This search looks for a crystal with a work function of 3.53 eV, within 0.04 eV, among 10 films that contain germanium. Each candidate in turn gets an r2SCAN calculation in the unnamed code.

Earlier calculations provide the following values of the mean nearest-neighbour distance for the candidates.

| candidate | crystal structure | film | mean nearest-neighbour distance (Å) |
|---|---|---|---|
| Sc5GeTe4(100) | I4/m | 13.7 Å | 2.7568 |
| Ta18Al19Ge2(10-11) | – | 13 Å, Ge at the surface | 2.6311 |
| ZrFe6Ge4(0001) | R-3m | 19.7 Å | 2.5338 |
| AuPdGe4Sn4(010) | – | 12 Å, Ge at the surface | 2.7322 |
| Pd2SiGe(010) | Pmc2_1 | 12.5 Å | 2.4403 |
| WMoSi3Ge(010) | Amm2 | 6.8 Å | 2.5368 |
| Hf2SiGe3(100) | – | 8 Å, Si at the surface | 2.5977 |
| Ti2Si3Ge(100) | C2 | 6.4 Å | 2.5374 |
| TiNiGe2(100) | Pmn2_1 | 9.7 Å | 2.4571 |
| BaMg2Ge2(100) | I4/mmm | 6.9 Å | 2.8050 |

Among films that contain germanium, a larger mean nearest-neighbour distance mostly goes with a smaller work function, according to earlier results. The search uses this to choose among the candidates. We start with AuPdGe4Sn4(010), which gives 4.51 eV. The result lies above the target. We move to a larger mean nearest-neighbour distance and take BaMg2Ge2(100) (2.8050 Å), which yields 3.54 eV. The search therefore ends with this crystal as the one sought.